**Target Fermi velocity among crystals that contain chlorine**

We want to find, among 9 crystals that contain chlorine, one with a Fermi velocity of 5.613 ×10⁵ m/s, give or take 0.100 ×10⁵ m/s. Candidates are calculated one after another with PBEsol in GPAW 26.7.0.

Below, each candidate is listed with its known mean atomic mass.

| candidate | structure | mean atomic mass (u) |
|---|---|---|
| AuAsPCl | R3m | 85 |
| Mn2NCl | P3m1 | 40 |
| Hg2PCl | P3m1 | 117 |
| LuYPCl | R3m | 83 |
| NiAgAsCl | R3m | 69 |
| Au2BiCl | R3m | 160 |
| Fe2AsCl | P-6m2 | 56 |
| LiAuCl2 | Amm2 | 69 |
| MgNiAsCl | P-6m2 | 48 |

For crystals that contain chlorine, previous results suggest that the Fermi velocity is usually higher when the mean atomic mass is higher. This steers the search.

The search begins with NiAgAsCl, giving 2.814 ×10⁵ m/s. Since the value is too low, a crystal with a higher mean atomic mass comes next. That is Hg2PCl, at 117 u, and it yields 3.854 ×10⁵ m/s. This is below the target, so we move to a crystal with a higher mean atomic mass, namely Au2BiCl (160 u), which gives 5.646 ×10⁵ m/s. That makes this the crystal we were after, and the search is complete.